The question is which of 12 films that contain indium reaches an ionisation energy of 4.5 eV, with a tolerance of 0.1 eV. LDA calculations in CP2K test one candidate at a time. The structures used here had earlier been relaxed with PBEsol.

Earlier calculations supply the band gap for all candidates, which are listed here.

<table>
<tr><th>candidate</th><th>crystal structure</th><th>film</th><th>band gap (eV)</th></tr>
<tr><td>Ga4InAs5(11-20)</td><td>R3m</td><td>8.1 Å</td><td>1.0</td></tr>
<tr><td>AlInP2(11-20)</td><td>P3m1</td><td>14.0 Å</td><td>1.2</td></tr>
<tr><td>GaInN2(010)</td><td>Cm</td><td>15.1 Å</td><td>0.8</td></tr>
<tr><td>Sc3AlInN5(110)</td><td>I4mm</td><td>4.4 Å</td><td>0.7</td></tr>
<tr><td>AlIn2As3(100)</td><td>Imm2</td><td>4.2 Å</td><td>1.6</td></tr>
<tr><td>GaInO3(0001)</td><td>R-3</td><td>9.4 Å</td><td>1.8</td></tr>
<tr><td>Sc3In2N5(110)</td><td>I4/mmm</td><td>6.8 Å</td><td>0.7</td></tr>
<tr><td>InBP2(11-20)</td><td>R3m</td><td>5.4 Å</td><td>0.2</td></tr>
<tr><td>Al2In2AsN3(010)</td><td>Cm</td><td>7.0 Å</td><td>0.9</td></tr>
<tr><td>InCuO2(11-20)</td><td>P6_3/mmc</td><td>8.3 Å</td><td>0.2</td></tr>
<tr><td>La2ScInO6(010)</td><td>P2_1/c</td><td>8.5 Å</td><td>2.6</td></tr>
<tr><td>Ga2InAsP2(010)</td><td>Imm2</td><td>18.0 Å</td><td>0.5</td></tr>
</table>

Earlier results for films that contain indium show that those with a larger band gap mostly have a higher ionisation energy, and this guides the choice. First up is La2ScInO6(010), with a result of 6.0 eV. That lies above the target. Choosing a smaller band gap leads to AlInP2(11-20), at 1.2 eV, which gives 5.5 eV. The result is too high. Next is InBP2(11-20), whose band gap is smaller at 0.2 eV, and it gives 4.5 eV. This crystal meets the target within the tolerance, which ends the search.